## Finding a crystal with a target minimum optical phonon frequency among crystals that contain antimony

The question here is which of 12 crystals that contain antimony has a minimum optical phonon frequency of 76 cm⁻¹, within 2 cm⁻¹. The minimum optical phonon frequency was calculated with PBE+D4 in CP2K, for one candidate at a time.

From earlier calculations, the bulk modulus of each candidate is known. We list these values here.

```
candidate     structure  bulk modulus (GPa)
K3SbTe4           I-43m                14.3
Al4BiSb3          P-4m2                51.3
In2SbP            P-4m2                51.0
In3SbAsP             Cm                52.3
AlGaSbAs            R3m                58.7
AlIn2Sb2P          P3m1                51.8
Al2SbAs           P-4m2                62.3
Al3SbAsP             Cm                69.6
InSbSe3             R3m                38.8
Bi2Sb2Te3Se3         Pm                39.4
Al3BSb2As2         Amm2                69.5
In4SbAsP2         P-4m2                55.1
```

Among crystals that contain antimony, a higher bulk modulus mostly goes with a higher minimum optical phonon frequency, according to earlier results. This guides which candidate to try next. A first calculation for InSbSe3 gives 50 cm⁻¹. This is too low, so the next candidate should have a higher bulk modulus. We chose Al2SbAs, with a bulk modulus of 62.3 GPa, which gives 75 cm⁻¹. This crystal therefore meets the requirement, and no further candidates need to be calculated.